## Which share of Ga replaced by Ge puts the distance to the site's neighbours of GaAs (zinc blende) where we want it

At what share of Ga replaced by Ge does GaAs (zinc blende) reach a distance to the site's neighbours of 2.465 Å, to within 0.002 Å? Calculations with PBEsol in GPAW 26.7.0 can settle this. You can't pick an arbitrary value here. Runs are possible only at 0, 3.7, 6.25 and 12.5 %.

The run at 12.5 % is the starting point, and it yields 2.512 Å.

Too high on the first try, and that try was already at one end of the range. So the remaining candidates all lie on one side, and the next run uses 3.7 %, giving 2.492 Å.

Moving on in the same direction, to 0 %, gives 2.464 Å.

The result is within the tolerance around the target, which ends the search after three runs.

For exactly 2.465 Å, interpolation between the runs gives about 0.13 %.